For GaTlAsP (Pmm2), the biaxial strain in the (001) plane is to be found at which the in-plane stress equals 0.56 GPa within 0.10 GPa. To this end, a series of calculations is performed in GPAW with PBE. Runs were possible at -1.5, -0.75, +0.75 and +1.5 % only, and the discussion below is confined to these settings.

Beginning at +1.5 %, the first run returns 1.19 GPa. At −0.75 %, the calculation gives −0.64 GPa. This setting was selected because the preceding value was too high and because more stretching needs more tensile stress.

The straight line defined by the last two results crosses the target at roughly +0.73 %. The run at +0.75 %, the nearest setting, gives 0.61 GPa. The deviation from the target is within the tolerance. The search is accordingly complete after three runs.

The runs described above are collected in the table below, in the order in which they were carried out.

| strain (%) | in-plane stress (GPa) |
|---|---|
| 1.5 | 1.19 |
| −0.75 | −0.64 |
| 0.75 | 0.61 |